# Screening of crystals of space group P-6m2 by maximum zone-centre phonon frequency without LO shift

This section searches 12 crystals of space group P-6m2 for a maximum zone-centre phonon frequency without LO shift of 440 cm⁻¹, with a tolerance of 20 cm⁻¹. Each candidate is calculated in turn with optB88-vdW using SIESTA 5.4.2. The table below lists the volume per atom of every candidate, taken from earlier calculations.

```
candidate  volume per atom (Å³)
TaNbP2                     16.2
WMoO4                      11.5
B2PN                       12.6
WMoS4                      18.4
TaNbN2                     11.0
GaInS2                     24.6
TaCrS4                     18.2
TaWN2                      10.7
TaNbC2                     11.7
WSeO                       15.9
WMoSe4                     21.4
InBN2                      12.4
```

For crystals of space group P-6m2, earlier results indicate that the volume per atom and the maximum zone-centre phonon frequency without LO shift mostly move in opposite directions: a larger volume per atom tends to accompany a smaller value of maximum zone-centre phonon frequency without LO shift. The choice of candidates follows this. First, TaWN2 is calculated, giving a maximum zone-centre phonon frequency without LO shift of 543 cm⁻¹. To bring the value down, the next candidate is InBN2, with a larger volume per atom of 12.4 Å³. Its result is 885 cm⁻¹. Against the rule of thumb, the result for InBN2 lies further from the target. The volume per atom alone does not determine the outcome, so the search proceeds. Because the result is too high, WMoS4 is calculated next. Its volume per atom of 18.4 Å³ is larger, and it yields 451 cm⁻¹. This crystal fulfils the condition, which concludes the search.